The exercise asked at which pressure the density of HfAl2PbO6 (P4/mmm) reached 9.01 g/cm³, within 0.02 g/cm³. Calculations with PBEsol in Quantum ESPRESSO were used to answer it. The available settings were 0, 2, 4 and 6 GPa, and no calculations were made between or beyond them.

Starting at 0 GPa, we found 8.80 g/cm³. Given a value that was too low, and given that pressure raises the density, the search moved to 2 GPa. The calculation returned 8.88 g/cm³. Drawing a straight line through the last two results, we estimated the target at about 5.2 GPa. We ran at 6 GPa, the nearest available setting, and obtained 9.04 g/cm³. The runs at 2 GPa and 6 GPa fell on either side of the target. A run at 4 GPa, between them, gave 8.96 g/cm³. The search stopped at the neighbouring settings 4 GPa and 6 GPa. Their results enclosed the target of 9.01 g/cm³, yet neither came within the tolerance. Of the two, 6 GPa came closer, giving 9.04 g/cm³. Interpolating in a straight line gave an estimate of about 5.2 GPa.